Using MACE with MACE-MPA-0, we go through 11 crystals that contain vanadium, one at a time, to find a Young's modulus of 130.77 GPa within 10.00 GPa.

Here is the volume per atom of each candidate, as found in earlier calculations.

| candidate | structure | volume per atom (Å³) |
|---|---|---|
| Zr4VCr2N7 | C2/m | 10.87 |
| K2NbVO6 | Fm-3m | 12.36 |
| Ti2V2Si3Ge | Pm | 14.21 |
| Zr2HfVN4 | P4mm | 11.45 |
| Ta2VMoC4 | C2/m | 10.50 |
| VWCN | Pmm2 | 9.61 |
| TaNbVC3 | I4mm | 10.70 |
| V2Zn5Al | C222 | 14.50 |
| HfNb2VN4 | Pmm2 | 10.51 |
| VCrCN | P4/mmm | 8.45 |
| ScVGa2 | Pmmm | 16.29 |

Earlier results for crystals that contain vanadium show that those with a larger volume per atom mostly have a lower Young's modulus. We use this to guide the choice. We start with K2NbVO6, whose Young's modulus comes out as 261.55 GPa. We need to come down, so we try a larger volume per atom: Ti2V2Si3Ge at 14.21 Å³, which gives 224.73 GPa. That is too high, so the next candidate should have a larger volume per atom: ScVGa2, with 16.29 Å³. It gives 126.63 GPa. This crystal is the one we were looking for, and the search stops here.